The question in this part is which of 16 crystals that contain gallium has a volume per atom of 15.69 Å³, within 0.70 Å³, where the volume per atom is calculated for one candidate at a time with r2SCAN in VASP 6.6.1.

Each candidate is listed below together with its mean atomic mass, which was known in advance.

| candidate | structure | mean atomic mass (u) |
|---|---|---|
| GaAlSb2 | R-3m | 85.1 |
| SmGa3Ag | I-4m2 | 93.5 |
| GaInSbN | Pmc2_1 | 80.1 |
| Sc3AlGa3N7 | Cm | 33.5 |
| MnCr3GaIn | P4mm | 65.9 |
| AlGa2SbP4 | Amm2 | 51.5 |
| GaIn4As5 | R3m | 90.4 |
| Ga2AsN | P-4m2 | 57.1 |
| AlGa3P4 | Cm | 45.0 |
| GaCuO2 | R-3m | 41.3 |
| GaInTeSe | Fmmm | 97.8 |
| GaIn4Sb4As | R-3m | 109.1 |
| Al5GaAs6 | P-4m2 | 54.5 |
| Ti5Ga4 | P6_3/mcm | 57.6 |
| GaInAg2S4 | I-4 | 66.1 |
| Ga2In3P5 | C2 | 63.9 |

Previous results for crystals that contain gallium reveal a tendency for a higher mean atomic mass to accompany a larger volume per atom, and the candidates were chosen with this in mind.

The first candidate is SmGa3Ag, whose volume per atom comes out as 20.12 Å³.

This is too high, so the next candidate should have a lower mean atomic mass: GaInSbN, with a mean atomic mass of 80.1 u, which gives 21.27 Å³.

Contrary to the rule of thumb, the result for GaInSbN went away from the target, showing that the mean atomic mass is not all that counts, and so the search carries on. Since the result is too high, I chose a crystal with a lower mean atomic mass next, namely Ti5Ga4 (57.6 u), and it gives 15.91 Å³.

This value is sufficiently close to the target, so this crystal is the one the search was aiming for.